For Zn3CdTe4 (P3m1), we search for the biaxial strain in the (0001) plane that yields a maximum zone-centre phonon frequency without LO shift of 192.8 cm⁻¹ within 0.6 cm⁻¹, running PBEsol calculations in VASP. We restrict the runs to -2.4, -1.2, 0, +1.2 and +2.4 %, and no intermediate settings are computed.

Starting at -2.4 %, we find 200.4 cm⁻¹.

With the first run at the edge of the range and its value too high, every remaining candidate lies on one side. The search turns to -1.2 % and obtains 196.6 cm⁻¹.

A linear estimate places the target at about 0.0 %. Taking the nearest available setting, 0 %, we obtain 193.2 cm⁻¹.

The value now falls within the tolerance, which ends the search after three runs.